The search covers 11 crystals of three elements. The goal is a maximum zone-centre phonon frequency without LO shift within 20 cm⁻¹ of 628 cm⁻¹, computed with MS2 in GPAW for one candidate after another.

The table lists the mean nearest-neighbour distance of each candidate, taken from earlier calculations.

| candidate | mean nearest-neighbour distance (Å) |
|---|---|
| MgZnSe2 (P3m1) | 2.48 |
| LiAgS (half-Heusler) | 2.59 |
| ZrNiSn (half-Heusler) | 2.63 |
| GaAlP2 (P3m1) | 2.37 |
| LiAgO (half-Heusler) | 2.31 |
| HfNiSn (half-Heusler) | 2.61 |
| CsLi3S2 (P-3m1) | 2.50 |
| AlInAs2 (P-4m2) | 2.51 |
| TlPbI3 (cubic perovskite) | 3.38 |
| Ga2CS (R3m) | 2.09 |
| InAlSb2 (P-4m2) | 2.71 |

In earlier results on crystals of three elements, the maximum zone-centre phonon frequency without LO shift was mostly lower for those with a larger mean nearest-neighbour distance. This trend guides the choice. TlPbI3 is calculated first and gives 82 cm⁻¹. The value is too low. Moving to a smaller mean nearest-neighbour distance, we take GaAlP2, whose mean nearest-neighbour distance is 2.37 Å, and obtain 450 cm⁻¹. This is too low, so the next candidate has a smaller mean nearest-neighbour distance: Ga2CS, at 2.09 Å. It gives 633 cm⁻¹. This crystal is the one that was looked for, so the search ends after three runs.